### Worked solution: matching the band gap of SiC (P6_3mc) by choice of biaxial strain in the (0001) plane

I search for the biaxial strain in the (0001) plane at which the band gap of SiC (P6_3mc) comes to 2.86 eV, accepting a deviation of 0.01 eV. Each run is a G0W0@PBE calculation in VASP. Before these calculations, I relaxed the crystal structures with PBE. Runs are only possible at -3, -2, -1 and 0 %.

The first run, at 0 %, gives 3.11 eV. Starting from the extreme setting gave a value that is too high, so I move inward to −2 %. The result is 2.96 eV.

A linear estimate from the last two runs puts the target at about −3.3 %. I use the nearest setting, −3 %, and obtain 2.86 eV. This satisfies the tolerance, so no further run is needed.